I want to find, among 14 hafnium vacancies, one with a defect formation energy of 2.01 eV within 0.30 eV. Each candidate is calculated separately with r2SCAN in VASP 6.6.1.

Here is the outward shift of the neighbours of each candidate as known from earlier calculations.

```
candidate,crystal structure,defect,mean outward shift of neighbours (Å)
Hf5Ga3,P6_3/mcm,"Hf vacancy (8-fold site), cell of 31 atoms",-0.07
Hf2InC,P6_3/mmc,"Hf vacancy, cell of 31 atoms",0.12
ZrHfO4,I4_1/a,"Hf vacancy, cell of 23 atoms",0.12
Hf2TiCN2,P-3m1,"Hf vacancy, cell of 23 atoms",0.10
HfAu2,I4/mmm,"Hf vacancy, cell of 26 atoms",-0.02
ZrHfCN,P3m1,"Hf vacancy, cell of 35 atoms",0.14
HfC,zinc blende,"Hf vacancy, cell of 31 atoms",0.33
Hf3TiC2N2,R3m,"Hf vacancy (site 1 of 3), cell of 31 atoms",0.10
SrHfSb2,R-3m,"Hf vacancy, cell of 27 atoms",0.01
Hf3Si2,P4/mbm,"Hf vacancy (6-fold site), cell of 29 atoms",-0.03
Hf2Ta3C5,R-3m,"Hf vacancy, cell of 29 atoms",0.10
Hf8N5,P-4m2,"Hf vacancy (site 2 of 4), cell of 25 atoms",0.03
ZrHf3C2N2,Pmm2,"Hf vacancy (site 2 of 3), cell of 31 atoms",0.12
HfTi3N4,R-3m,"Hf vacancy, cell of 31 atoms",0.07
```

Earlier results for hafnium vacancies show that those with a larger outward shift of the neighbours mostly have a higher defect formation energy. I use this to choose the next candidate.

1. I begin with the Hf vacancy in Hf2InC and get a defect formation energy of 5.28 eV.
2. The result is above the target. Next I try the Hf vacancy in HfTi3N4, whose outward shift of the neighbours is smaller (0.07 Å), and obtain 2.17 eV.

That matches the target of 2.01 eV within the tolerance, so I stop here.